Candidates among crystals of 5 elements with a prescribed effective hole mass

We sought, among 10 crystals of 5 elements, one with an effective hole mass of 0.54 mₑ, within 0.06 mₑ. The effective hole mass was calculated for one candidate at a time, using r2SCAN in GPAW 26.7.0.

Earlier calculations provide the band gap for every candidate, as given below.

| candidate | structure | band gap (eV) |
|---|---|---|
| Mg3ZnCd2Se3S3 | Cm | 2.246 |
| Al7Ga2InSb6As4 | Pm | 0.771 |
| TiFePbBiO6 | Imm2 | 1.518 |
| Al3GaIn2Sb2As4 | Cm | 0.997 |
| HfSiGePbO8 | P-1 | 1.808 |
| Hf4Ti2SiGeO16 | P-4m2 | 4.313 |
| BaSrMgTeO6 | F-43m | 3.254 |
| CsK3Ti2Ag4Te8 | Amm2 | 1.069 |
| CsKScAgCl6 | F-43m | 3.566 |
| MgCdSi2As2P2 | C2 | 1.649 |

In earlier results for crystals of 5 elements, those with a larger band gap were mostly found to have a larger effective hole mass, and the candidates were selected accordingly. Starting with Al3GaIn2Sb2As4, we obtain an effective hole mass of 0.15 mₑ. Next, CsK3Ti2Ag4Te8 was chosen for its larger band gap of 1.069 eV, since the previous value was too low. It yields 0.44 mₑ. The result falls short of the target. Moving to a larger band gap, we calculated TiFePbBiO6 (1.518 eV) and obtained 0.54 mₑ. With this result within the tolerance, the crystal meets the target of 0.54 mₑ, and no further candidates were examined.